The aim is to find the biaxial strain in the (001) plane at which CaF2 (fluorite) has an effective hole mass of 1.811 mₑ, to within 0.005 mₑ. Each trial setting is calculated with PBEsol using GPAW. Runs are available at -3, -2, -1 and 0 % and at no other settings.

Starting at 0 %, we get a result of 1.906 mₑ. With the first run at a limit of the range and its value too high, the remaining choices all lie on one side. The run at -1 % yields 1.870 mₑ. The linear estimate from the last two runs is about -2.6 %. The nearest setting we can use is -3 %, and it gives 1.812 mₑ. The result is close enough to the target of 1.811 mₑ, and no further runs are needed.